**The biaxial strain in the (10-10) plane needed for a given minimum direct gap of AlGa2InO6 (P-3m1)**

For AlGa2InO6 (P-3m1), the task is to find the biaxial strain in the (10-10) plane at which the minimum direct gap comes to 2.063 eV, give or take 0.010 eV. The runs were done with PBE in VASP. Since the calculations can only be done at -1.5, -0.75, 0, +0.75 and +1.5 %, the question really comes down to which of these settings gets closest.

I started at 0 %, which gives 2.015 eV.

Since the result falls short and one run says nothing about the direction, the next step is simply a test at +0.75 %. That gives 1.954 eV.

If the value changed linearly, the target would be reached near -0.59 %. So the next run is at -0.75 %, the nearest setting available, giving 2.070 eV.

So -0.75 % does it, with 2.070 eV against a target of 2.063 eV. In total the search needed three runs.

The table below collects all of these runs, in the sequence in which they were carried out.

```
strain (%)  minimum direct gap (eV)
0                             2.015
0.75                          1.954
-0.75                         2.070
```